### Which pressure brings the change in volume per atom of LaLuO3 (R-3c) to a set value

Using PBEsol in VASP, we calculate the change in volume per atom of LaLuO3 (R-3c) at several values of the pressure until it reaches -4.9 %, within 0.3 %. Here the available settings are 4, 8, 12 and 16 GPa, and results exist for no others.

At 4 GPa, the first run gives a value of -2.7 %. We started at one end of the available settings, and the value there is too high. Only the settings on the opposite side can help, so the next run uses 8 GPa and yields -5.0 %. Since this lies within the tolerance of the target value, we stop here, having made two runs in total. By interpolation between the runs, the exact target of -4.9 % corresponds to about 7.83 GPa.